Calculations with PBEsol in the unnamed plane-wave code, one candidate at a time, are to find which of 12 crystals of space group Pmmn has a mean nearest-neighbour distance of 1.86 Å within 0.04 Å.

For all candidates, the mean atomic mass is known in advance:

| candidate | mean atomic mass (u) |
|---|---|
| RbV2O5 | 33.42 |
| Ni3Mo | 68.01 |
| Ni3Sn | 73.70 |
| CdSnSbBr | 108.20 |
| FeNi | 57.27 |
| InAu3 | 176.43 |
| CdSnSbCl | 97.08 |
| CdSnSbI | 119.94 |
| AgPd | 107.15 |
| Ti3Si | 42.92 |
| HfTiC2 | 62.59 |
| RuB2 | 40.90 |

The choice is guided by earlier results for crystals of space group Pmmn, in which the mean nearest-neighbour distance is mostly larger where the mean atomic mass is higher.

The calculation for RuB2, taken first, yields 1.93 Å.

Since the result is too high, RbV2O5 is taken next, with its lower mean atomic mass of 33.42 u. It gives 1.87 Å.

This crystal is therefore the one sought, found after two runs.